**Pressure required for a target minimum direct gap in ZnCdSe2 (P-4m2)**

For ZnCdSe2 (P-4m2), runs with MS2 in GPAW 26.7.0 were used to locate the pressure that gives a minimum direct gap of 1.333 eV ± 0.010 eV. Structural relaxation was carried out separately, with PBEsol, before the properties were computed. Calculations are available only at the following settings: 0, 2, 4 and 6 GPa.

The first run, at 2 GPa, gives 1.260 eV.

The result lies below the target. To establish the direction, a second calculation is performed at 4 GPa, which yields 1.330 eV.

As the result falls within the tolerance, the search is complete.